This section determines the strain along [110] under uniaxial stress at which SrC2 (I4/mmm) attains a uniaxial stress of -2.97 GPa, within 0.30 GPa, using PBE calculations carried out in the unnamed code. Calculations are available at -3, -1.5, +1.5 and +3 % and at no other settings.

The first run, at -1.5 %, gives -1.36 GPa. It is known that more stretching needs more tensile stress. Given a value that is too high, the search turns to -3 %, where the result is -2.98 GPa. With this result inside the tolerance, the search stops here, having taken two runs.